Using OFR2 in VASP, we search for the strain along [110] under uniaxial stress at which the transverse strain of Cu3AsS4 (P-43m) equals −0.400 % within 0.070 %. Runs are possible only at -2, -1, +1 and +2 %.

We start at −1 % and obtain 0.327 %.

It is known that a crystal that is stretched in one direction usually shrinks across it. With the value too high, the next setting is +2 %, and it gives −0.739 %.

The last two runs, joined by a straight line, point to about +1.0 %. The nearest setting available is +1 %, which gives −0.366 %.

This is close enough to the target, and the search ends after three runs.

Summary of all runs so far, in the order they were made:

| strain (%) | transverse strain (%) |
|---|---|
| −1 | 0.327 |
| 2 | −0.739 |
| 1 | −0.366 |